At which strain along [001] under uniaxial stress does the volume per atom of GaN (zinc blende) come to 11.83 Å³, within 0.01 Å³? This is answered by PBE calculations carried out in VASP. Calculations can be carried out only at 0, +0.75, +1.5 and +2.25 %.

At 0 %, a value of 11.77 Å³ is obtained. It is known that stretching a crystal usually gives it more volume. With the current value too low, +0.75 % was therefore chosen next, and 11.80 Å³ was obtained.

A straight line through the last two runs reaches the target at about +1.50 %. The nearest available setting is +1.5 %, which gives 11.83 Å³. This is within the tolerance, and the search ends.